## Selection of a crystal with a given Young's modulus from a set of crystals of space group P-3m1

Calculations with PBEsol in the unnamed plane-wave code are used to find, among 12 crystals of space group P-3m1, a crystal whose Young's modulus equals 195.63 GPa to within 20.00 GPa. Only one candidate is calculated at a time. The mean nearest-neighbour distance of each candidate, known from earlier calculations, is listed in the following table.

| candidate | mean nearest-neighbour distance (Å) |
|---|---|
| AlCu2Ru | 2.58 |
| TaMo2C2N | 2.16 |
| Ba3HfTi2O9 | 2.15 |
| Ba2Ag2BiAs | 3.00 |
| Zr2SiN3 | 2.09 |
| Zr2NbC2N | 2.27 |
| InAg2Au | 2.87 |
| VMo3N4 | 2.12 |
| Ba3ZrPb2O9 | 2.28 |
| TiTaN2 | 2.16 |
| Ti3Ni2 | 2.50 |
| ZrTaC2 | 2.26 |

For crystals of space group P-3m1, a larger mean nearest-neighbour distance has been found in earlier results to go mostly with a lower Young's modulus, and the selection was guided accordingly.

The first candidate is Zr2SiN3, for which a Young's modulus of 324.22 GPa is obtained. As the value exceeds the target, a candidate with a larger mean nearest-neighbour distance is chosen, namely Ba3ZrPb2O9 (2.28 Å), which yields 190.69 GPa. This crystal is thus the one sought, and no further candidates were calculated. In total, two runs were made.